Adjusting pressure to obtain a given lattice parameter c for AlGaCu2O4 (P2/m)

For AlGaCu2O4 (P2/m), we seek the pressure that brings the lattice parameter c to 5.975 Å, allowing a deviation of 0.003 Å. The values come from VASP calculations with PBE. Calculations are available at 0, 2.5, 5, 7.5 and 10 GPa and at no other settings.

At 5 GPa, the starting point, the result is 5.957 Å.
It is known that pressure usually shortens the lattice parameters. Given a value that is too low, the search turns to 2.5 GPa, where the result is 5.973 Å.
With this result inside the tolerance, the search stops here, having taken two runs.